At which strain along [010] under uniaxial stress does the transverse strain of Nb2VNi (Ama2) reach -0.55 %, within 0.06 %? I answer this question with calculations using PET-MAD-S 1.6 in UPET 0.3.1. The available data are limited to the settings -1.6, -0.8, +0.8 and +1.6 %.

At -0.8 %, the starting point, the result is 0.27 %. The value so far is too high. Since a crystal that is stretched in one direction usually shrinks across it, I move to +1.6 %, which gives -0.56 %. This meets the target of -0.55 % within the tolerance, which concludes the search. An interpolation between the runs puts the setting for exactly -0.55 % at roughly +1.571 %.